At what pressure does the density of Rb2SnBr6 (Fm-3m) reach 4.489 g/cm³, within 0.040 g/cm³? Calculations with SevenNet-0+D3(BJ) in SevenNet 0.13.0 answer this question. Runs are possible at 0, 1, 2, 3 and 4 GPa and at no other setting.

We begin at 4 GPa. The result is 4.966 g/cm³.

The value so far is too high. It is known that pressure raises the density. The next setting is therefore 3 GPa, on the side this points to. It gives 4.843 g/cm³.

The last two runs define a straight line. It meets the target at roughly 0.1 GPa, so the next run is at 0 GPa. The value is 4.238 g/cm³.

A straight line through the last two runs reaches the target at about 1.2 GPa. The nearest available setting is 1 GPa, and it gives 4.506 g/cm³.

The result falls within the tolerance around the target. The search is complete after four runs.